This section seeks the strain along [0001] under uniaxial stress that brings the density of Ga3AlAs4 (P3m1) to 4.79 g/cm³ within 0.01 g/cm³, using a series of GFN1-xTB calculations in tblite 0.8.0. The set of settings at which calculations were possible is limited to -1.5, -0.75, 0, +0.75 and +1.5 %.

The starting point is -0.75 %, for which the calculation returns 4.77 g/cm³. Given that the present result is too low, and given that stretching a crystal usually lowers its density, the appropriate next setting is -1.5 %. It gives 4.79 g/cm³. Since this agrees with the target of 4.79 g/cm³ to within the tolerance, the search concludes after two runs.